The question is which of 11 crystals of space group R-3m that contain phosphorus has an elastic constant C13 of 63.05 GPa, within 1.00 GPa. I calculated the elastic constant C13 for one candidate at a time, with MACE-MPA-0 in MACE 0.3.16. Earlier calculations give the mean nearest-neighbour distance of each candidate. Here they are:

| candidate | mean nearest-neighbour distance (Å) |
|---|---|
| Al2AsP | 2.56 |
| Al2PN | 2.22 |
| LiPO2 | 2.12 |
| SrAg4P2 | 2.71 |
| LaCuPO | 2.37 |
| In2AsP | 2.79 |
| Lu2BiP | 2.85 |
| AuPO2 | 2.09 |
| Sc5PN4 | 2.28 |
| BaAu4P2 | 2.73 |
| Ga2AsP | 2.58 |

Earlier results tell us something about crystals of space group R-3m that contain phosphorus. When the mean nearest-neighbour distance is larger, the elastic constant C13 is mostly lower. I relied on that.

The first candidate is LiPO2. Its elastic constant C13 comes out as 74.16 GPa. The result is above the target. I moved to a crystal with a larger mean nearest-neighbour distance, Sc5PN4 with 2.28 Å. It comes out at 94.79 GPa. The rule of thumb doesn't hold for Sc5PN4. Its result moved away from the target, so mean nearest-neighbour distance is not the whole story. As the result lies above the target, the next choice is Lu2BiP, with a larger mean nearest-neighbour distance of 2.85 Å. It gives 62.59 GPa. That matches the target of 63.05 GPa. The search ends with this crystal, after three runs.